For Rb5ICl4 (P4/mmm), the pressure is sought at which the minimum direct gap equals 4.131 eV to within 0.020 eV. The runs are done with PBE in FLEUR MaX-R8.1. Runs are available only at 0, 0.5, 1 and 1.5 GPa.

The search starts at 0 GPa, which gives 3.885 eV. The starting setting lay at the limit of the range, and its value was below the target. All remaining candidates lay on one side of it. 1 GPa was tried next and gave 4.096 eV.

The last step went the right way but not far enough, so the next run is at 1.5 GPa. It gives 4.175 eV. Settings 1 GPa and 1.5 GPa are next to each other and their results enclose the target of 4.131 eV. Neither is close enough. The closer of the two is 1 GPa, at 4.096 eV. On a straight line between them, the target lies near 1.22 GPa.